Let's search 13 crystals that contain zinc for one whose Fermi velocity comes to 10.3 ×10⁵ m/s, within 0.3 ×10⁵ m/s, calculating one candidate at a time with PBE in VASP. Just so it's clear where the structures come from, they had been relaxed with PBEsol beforehand, not with the method used for these values. The table gives the mean atomic mass for all the candidates, known beforehand.

| candidate | mean atomic mass (u) |
|---|---|
| ZnCoTe2 (R3m) | 94.88 |
| Ti2Zn (I4/mmm) | 53.70 |
| ZnCdSe2 (R-3m) | 83.93 |
| Zn3Au (R-3m) | 98.28 |
| TiZn3 (Cu3Au type) | 61.00 |
| ZnRu2Si (P4/mmm) | 73.90 |
| ZnFeTe2 (P-3m1) | 94.11 |
| ZnCu2Hg (Pmmm) | 98.27 |
| MnZn (CsCl type) | 60.16 |
| ZnCo2Sn (P4/mmm) | 75.49 |
| Ti2ZnSn (Pmmm) | 69.96 |
| ZnSiP2 (P3m1) | 38.85 |
| Mn2ZnAl (P4/mmm) | 50.56 |

Because earlier results for crystals that contain zinc show a higher mean atomic mass mostly paired with a higher Fermi velocity, the mean atomic mass guides which candidate to try.

The first candidate is ZnRu2Si, and it gives 3.9 ×10⁵ m/s. This undershoots. The search turns to Zn3Au, whose mean atomic mass is higher at 98.28 u. The result is 10.2 ×10⁵ m/s. That matches 10.3 ×10⁵ m/s, so the search ends here after two runs.